At which share of Si replaced by Ge does the volume per atom of Ta2PtWSi4 (Pm) come to 16.5 Å³, give or take 0.1 Å³? We answer this with PBE runs in GPAW 26.7.0. The available settings are limited to 0, 25, 50, 75 and 100 %, and the answer must be sought among these.

First run at 0 %: 15.2 Å³. First run was at the edge of the available settings, and the value fell short. That leaves only settings on one side to try. Running 25 % next: 15.5 Å³. Right direction, not far enough yet. Next is 50 %: 15.9 Å³. The last step went the right way but not far enough, so we went on to 75 %. It gives 16.2 Å³. The last step helped but didn't reach the target. Next, 100 %, with 16.5 Å³. That matches 16.5 Å³ within the tolerance. Search finished.

For the record, every run described so far is listed below in the order it was done.

```json
[
  {"share replaced (%)": 0, "volume per atom (Å³)": 15.2},
  {"share replaced (%)": 25, "volume per atom (Å³)": 15.5},
  {"share replaced (%)": 50, "volume per atom (Å³)": 15.9},
  {"share replaced (%)": 75, "volume per atom (Å³)": 16.2},
  {"share replaced (%)": 100, "volume per atom (Å³)": 16.5}
]
```